To find a crystal with a maximum zone-centre phonon frequency without LO shift of 248 cm⁻¹, within 2 cm⁻¹, among 10 crystals of two elements, we calculate the maximum zone-centre phonon frequency without LO shift of the candidates one by one, with PET-OMat-S in UPET 0.3.1. The table below lists the known mean atomic mass of each candidate.

| candidate | mean atomic mass (u) |
|---|---|
| CoNi3 (P4/mmm) | 59 |
| Zr2Ni (I4/mcm) | 80 |
| Ni2Bi3 (P-3m1) | 149 |
| Mg5Ag3 (Amm2) | 56 |
| Cu5Pt (R-3m) | 85 |
| Ni2W3 (Immm) | 134 |
| MoP2 (Cmc2_1) | 53 |
| Ge5Sn3 (P-43m) | 90 |
| CuSn (NiAs type) | 91 |
| NiPt3 (Cu3Au type) | 161 |

For crystals of two elements, earlier results suggest that where the mean atomic mass is higher, the maximum zone-centre phonon frequency without LO shift is mostly lower. That points us toward the next candidate.

Our first choice is CuSn. The result is 208 cm⁻¹.

That is too low, so we turn to a crystal with a lower mean atomic mass: Cu5Pt, whose mean atomic mass is 85 u. It gives 247 cm⁻¹.

The search is complete after two runs, since this crystal meets the requirement.